# The biaxial strain in the (001) plane needed for a chosen band gap in CdSiP2 (I-42d)

Target: a band gap of 1.904 eV for CdSiP2 (I-42d), with a tolerance of 0.010 eV. We vary the biaxial strain in the (001) plane and calculate each case with HSE06 in VASP 6.6.1. The settings we can actually compute are -1.5, -0.75, 0, +0.75 and +1.5 %, and no others.

The first calculation is at 0 %, and it gives 2.036 eV. This is above the target, and one run is not enough to know which way to move. At +1.5 % the result is 1.898 eV. That is within the tolerance, so the search stops here. If we interpolate, the exact value 1.904 eV falls at roughly +1.435 %.